The aim here is to find the share of Sn replaced by Ge at which Sn (Ia-3) has a density of 6.286 g/cm³, within 0.020 g/cm³, using PBEsol calculations in GPAW. The workflow supports runs at the following settings only: 0, 25, 50, 75 and 100 %.

A first calculation at 75 % returns 6.000 g/cm³. The value is below the target. With only one point, the direction is not yet known, so the next run is at 100 %, giving 5.743 g/cm³. A straight line through the last two runs reaches the target at about 47 %. The nearest available setting is 50 %, which gives 6.164 g/cm³. Drawing a straight line through the two most recent points suggests about 36 %. The closest setting that can be used is 25 %, yielding 6.274 g/cm³. This lies within the tolerance, so the search ends.

Each run discussed in this section appears in the table below, listed in the order in which it was made.

```
share replaced (%)  density (g/cm³)
75                            6.000
100                           5.743
50                            6.164
25                            6.274
```